**A wanted volume per atom for LaPd2As2 (I4/mmm), reached by changing the share of As replaced by P**

Search over share of As replaced by P for LaPd2As2 (I4/mmm). Target volume per atom: 20.00 Å³ within 0.10 Å³. Each run is a SevenNet-0 calculation in SevenNet. The choice is limited to 0, 25, 50, 75 and 100 %. Runs at other settings are not possible.

At 25 %, the first calculation gives 19.50 Å³. The value lies below the target. A second run at 75 % should show the direction. It gives 18.43 Å³. A straight line through the last two runs reaches the target at about 2 %. The nearest available setting is 0 %. It gives 19.97 Å³. The value is within the tolerance. The target was 20.00 Å³. Runs made: three runs.